Calculations with PET-OMat-S in UPET 0.3.1 were used to determine at which strain along [100] under uniaxial stress the mean nearest-neighbour distance of Si5Ge3 (Cm) came to 2.4031 Å, within 0.0010 Å. Runs were possible at -1.5, -0.75, 0, +0.75 and +1.5 % and at no intermediate or further settings.

Starting at 0 %, the first result was 2.3918 Å.

Because stretching a crystal usually moves its atoms apart, and the value obtained so far was too low, the appropriate next setting was +1.5 %. It gave 2.4026 Å.

Since this fell within the tolerance, the search stopped after two runs.